Which biaxial strain in the (100) plane gives TaAlO4 (Cmmm) the band gap we want?

At which biaxial strain in the (100) plane does the band gap of TaAlO4 (Cmmm) reach 4.205 eV, to within 0.010 eV? Calculations with GLLB-SC in GPAW 26.7.0 can answer that. The structures themselves come from an earlier relaxation with PBE. The search is confined to -1, 0, +1 and +2 %, as these are the only settings at which runs can be made.

A first calculation is made at 0 %. It returns 4.117 eV.
With the value too low and no direction yet known, the next calculation goes to -1 %. It returns 4.025 eV.
By a linear estimate from the last two runs, the target lies near +1.0 %. The run at +1 %, the nearest setting available, gives 4.205 eV.
Close enough: the search is complete.